For Na3Bi (P6_3/mmc), the electron affinity depends on the thickness of a film with (0001) faces. The aim is to find the setting that gives 2.541 eV within a tolerance of 0.020 eV, and HSE06 calculations in VASP are used for this. The calculations were performed on structures previously relaxed with PBEsol. Calculations can be carried out at the following settings only: 4.8, 9.6, 14.4 and 19.3 Å.

The first run, at 4.8 Å, gives 2.393 eV. The first run is made at an extreme setting and yields a value that is too low. The remaining settings all lie on one side of it, so 14.4 Å is chosen next. The result is 2.647 eV. As the target lies between the outcomes at 4.8 Å and 14.4 Å, the next run is placed at 9.6 Å. This yields 2.536 eV. This value is accepted, as it lies within the tolerance of the target.